# Selecting from films that contain indium by electron affinity

Among 13 films that contain indium, a crystal with an electron affinity of 4.5 eV, within 0.1 eV, is sought. The candidates are calculated individually with WC in GPAW. The structures used here are those obtained from an earlier relaxation with PBE. For each candidate, the band gap has already been calculated. These values are as follows.

```
candidate          crystal structure    film  band gap (eV)
InAs(110)                zinc blende  17.5 Å          0.316
Ga4InAs5(100)                   Imm2   4.1 Å          1.503
GaIn2SbP2(11-20)                P3m1   8.5 Å          0.898
GaInSbAs(11-20)                  R3m   8.8 Å          0.753
AlInBiSb(11-20)                  R3m   9.2 Å          0.635
InTe(100)                     I4/mcm  12.9 Å          0.325
Ga3In2P5(100)                   Imm2   8.0 Å          1.407
In2CS(11-20)                     R3m   9.6 Å          0.222
In2PN(11-20)                    P3m1   9.7 Å          0.332
InBBiAs(11-20)                   R3m   8.3 Å          0.456
Ga3InAs4(010)                     Cm  10.4 Å          0.906
Al2InSb2As(11-20)               P3m1   8.7 Å          0.862
AlGaInP3(11-20)                 P3m1   8.0 Å          1.363
```

The selection is guided by a trend seen in earlier results for films that contain indium: those with a larger band gap tend to have a smaller electron affinity.

Ga3In2P5(100) is calculated first. Its electron affinity is 3.9 eV. The result is too low, so a crystal with a smaller band gap is taken next: AlInBiSb(11-20), with a band gap of 0.635 eV. It gives 3.9 eV. Since the value falls short of the target, the next candidate has a smaller band gap. This is In2CS(11-20) (0.222 eV), which yields 4.5 eV. Since the value is sufficiently close to the target of 4.5 eV, this is the crystal that was being looked for. The search required three runs.